**Locating the target phonon-limited resistivity at 300 K in a screen of crystals that contain hafnium**

Which of 16 crystals that contain hafnium has a phonon-limited resistivity at 300 K of 29.29 μΩ cm, within 2.00 μΩ cm? We calculate the phonon-limited resistivity at 300 K for one candidate at a time, with PBEsol in the unnamed code.

The Drude plasma energy of each candidate is known from earlier calculations:

<table>
<tr><th>candidate</th><th>Drude plasma energy (eV)</th></tr>
<tr><td>Hf2InC (R3m)</td><td>3.9</td></tr>
<tr><td>HfTaSi (Ima2)</td><td>4.0</td></tr>
<tr><td>ZrHfTiN3 (I4mm)</td><td>7.0</td></tr>
<tr><td>HfTaVC2 (R3m)</td><td>2.6</td></tr>
<tr><td>HfAu2 (I4/mmm)</td><td>2.9</td></tr>
<tr><td>HfNbN (P4/nmm)</td><td>4.8</td></tr>
<tr><td>Hf2TaC2N (P-3m1)</td><td>5.9</td></tr>
<tr><td>HfV2C3 (P-3m1)</td><td>3.8</td></tr>
<tr><td>Hf3C2N (P-3m1)</td><td>5.5</td></tr>
<tr><td>ZrHf2CN2 (Imm2)</td><td>7.1</td></tr>
<tr><td>Hf2PC (R-3m)</td><td>5.2</td></tr>
<tr><td>LaHfN2 (R-3m)</td><td>5.4</td></tr>
<tr><td>ZrHf2N (Cmmm)</td><td>3.7</td></tr>
<tr><td>HfIr3 (Cu3Au type)</td><td>6.1</td></tr>
<tr><td>ZrHf2TiN2 (Amm2)</td><td>3.8</td></tr>
<tr><td>ZrHfC2 (R-3m)</td><td>3.3</td></tr>
</table>

Earlier results for crystals that contain hafnium show that those with a higher Drude plasma energy mostly have a lower phonon-limited resistivity at 300 K. This guides the choice. HfV2C3 comes first and gives 62.78 μΩ cm. The result is above the target, so the next candidate has a higher Drude plasma energy. ZrHfTiN3, at 7.0 eV, gives 24.21 μΩ cm. Since the value is too low, we pick HfIr3, whose Drude plasma energy is lower at 6.1 eV. The result is 10.99 μΩ cm. With HfIr3, the value moved away from the target despite the guide, so Drude plasma energy does not account for everything. Further candidates follow. Since the value is too low, we pick HfNbN, whose Drude plasma energy is lower at 4.8 eV. The result is 24.52 μΩ cm. A straight line through the last two results meets the target at a Drude plasma energy of about 4.3 eV, so we calculate HfTaSi, the nearest remaining at 4.0 eV, and get 28.01 μΩ cm. The calculation for HfTaSi gives 28.01 μΩ cm, meeting the target. The search ends after five runs.